To find the share of Ti replaced by Hf at which the lattice parameter b of ZrTi3O8 (C222) comes to 10.4731 Å within 0.0300 Å, we ran MACE-MPA-0 calculations in MACE. Only the settings 0, 33.3, 66.7 and 100 % were available for the runs.

At 100 %, the first calculation gave 10.6616 Å.

After the first run at the end of the range gave too high a value, the only settings left were on one side of it. We ran 66.7 % next. The result was 10.4698 Å.

That result met the target of 10.4731 Å, and no further runs were made.